The question here is which pressure sets the volume per atom of MoSi2 (I4/mmm) to 13.04 Å³, within 0.04 Å³, and we answer it with PBEsol calculations in Quantum ESPRESSO. The available settings are 0, 4, 8 and 16 GPa, and no others.

Our first run uses 0 GPa and returns 13.25 Å³. The current result is too high. It is known that pressure lowers the volume per atom. The search accordingly steps to 4 GPa, where the value becomes 13.02 Å³. The result meets the target within the tolerance, and the search stops after two runs. Between the runs, the value of exactly 13.04 Å³ corresponds to about 3.65 GPa.